**Looking for a crystal with a chosen transverse speed of sound among crystals of space group Pnma**

Among 13 crystals of space group Pnma, I searched for the one whose transverse speed of sound is 3.01 km/s, with a tolerance of 0.09 km/s. I calculated the transverse speed of sound for each candidate in turn using MACE-MPA-0 in MACE. The table below lists the mean nearest-neighbour distance of each candidate, taken from earlier calculations.

```
candidate	mean nearest-neighbour distance (Å)
ZrGeO3	2.082
MnAsS	2.366
BaH2	2.659
MgRuO3	2.006
CuBiTe2	2.692
MgHfO3	2.068
Ba2CdO3	2.447
ZrTaSi	2.666
CuPSe	2.245
V3C2	2.075
SrGaBO4	1.683
Ca3GeS	2.810
TlAgS	2.732
```

My choice was guided by a trend in earlier results for crystals of space group Pnma: those with a larger mean nearest-neighbour distance mostly have a lower transverse speed of sound.

I began the search with Ba2CdO3 and obtained 2.18 km/s. To bring the result up, I went to CuPSe, which has a smaller mean nearest-neighbour distance (2.245 Å). Its result was 1.93 km/s. With CuPSe, the search moved away from the target instead of closer, so the mean nearest-neighbour distance is not all that counts. I still went on with the search. To bring the result up, I went to MgHfO3, which has a smaller mean nearest-neighbour distance (2.068 Å). Its result was 3.59 km/s. I drew a straight line through my last two results, which reaches the target at a mean nearest-neighbour distance of roughly 2.130 Å. I therefore chose ZrGeO3, whose mean nearest-neighbour distance is 2.082 Å, and got 2.96 km/s. This crystal matches the target of 3.01 km/s within the tolerance, which ended my search.